**Search over thickness of a film with (10-11) faces for a chosen surface energy of MoB2 (P6/mmm)**

This search looks for the thickness of a film with (10-11) faces that brings the surface energy of MoB2 (P6/mmm) to 1.423 J/m², to within 0.020 J/m², using PBEsol calculations in Quantum ESPRESSO 7.5. Calculations can be performed at 4.1, 6.1, 8.2 and 10.2 Å only.

At 8.2 Å, the first run yields 1.368 J/m². Too low, but a single run cannot show which way to move. The second run, at 10.2 Å, yields 1.259 J/m². Wrong direction, so the next run is placed at 4.1 Å, on the other side, with the result 1.754 J/m². The target falls between the runs at 4.1 Å and 8.2 Å. The next run, at 6.1 Å, yields 1.437 J/m². The target of 1.423 J/m² is met within the tolerance after four runs.